### Which of the films with (001) faces has the wanted band gap

Goal: among 13 films with (001) faces, one with a band gap of 2.91 eV, within 0.20 eV. The band gap is calculated per candidate with r2SCAN in VASP.

Previous calculations provide the mean nearest-neighbour distance of each candidate. The table lists them.

```
candidate	crystal structure	film	mean nearest-neighbour distance (Å)
BiS2(001)	C2/m	13.2 Å	2.40
CsReO4(001)	I4_1/amd	11.0 Å	1.96
RuTe2(001)	Pa-3	9.6 Å	2.58
Zr(001)	fcc	8.9 Å	3.09
Mo(001)	bcc	11.0 Å	2.67
ZrTiO4(001)	C2/m	21.7 Å	1.94
GeO2(001)	P4_12_12	5.4 Å	1.70
KTcO4(001)	I4_1/a	9.4 Å	1.89
Pd4Se(001)	P-42_1c	8.5 Å	2.46
AlN(001)	rock salt	8.1 Å	2.01
CuAg(001)	P4/nmm	21.5 Å	2.59
Rh(001)	fcc	13.2 Å	2.66
SiN2(001)	Pa-3	11.1 Å	1.60
```

Earlier results for films with (001) faces show that those with a larger mean nearest-neighbour distance mostly have a smaller band gap. This guides the choice of the next candidate. Starting with Rh(001), we get 0.00 eV. This is too low, so the next candidate has a smaller mean nearest-neighbour distance: ZrTiO4(001), with 1.94 Å. It gives 3.04 eV. This crystal meets the target of 2.91 eV, and the search stops here.